**Selecting from crystals of space group R-3c that contain selenium by lattice parameter a**

We have 9 crystals of space group R-3c that contain selenium and want one with a lattice parameter a of 7.31 Å, give or take 0.03 Å. The lattice parameter a is calculated with PET-OMAD-S, using UPET, for one crystal at a time.

The table below lists the mean atomic mass of each candidate, which is already known.

<table>
<tr><th>candidate</th><th>mean atomic mass (u)</th></tr>
<tr><td>Y2Se3</td><td>82.95</td></tr>
<tr><td>Sc2Se3</td><td>65.37</td></tr>
<tr><td>LaGaSe3</td><td>89.11</td></tr>
<tr><td>In2Se3</td><td>93.31</td></tr>
<tr><td>LiNbSe3</td><td>67.35</td></tr>
<tr><td>LuBSe3</td><td>84.54</td></tr>
<tr><td>Al2Se3</td><td>58.18</td></tr>
<tr><td>LiTaSe3</td><td>84.96</td></tr>
<tr><td>Ga2Se3</td><td>75.27</td></tr>
</table>

For crystals of space group R-3c that contain selenium, earlier results give a useful rule: the mean atomic mass and the lattice parameter a mostly rise together, so a higher mean atomic mass points to a larger lattice parameter a. We let this guide the search.

We begin with LiNbSe3, which gives 6.74 Å. Since we are below the target, we move to a higher mean atomic mass. The candidate is LaGaSe3 (89.11 u), and it gives 7.32 Å. This result agrees with 7.31 Å within the tolerance, and the search ends with this crystal after two runs.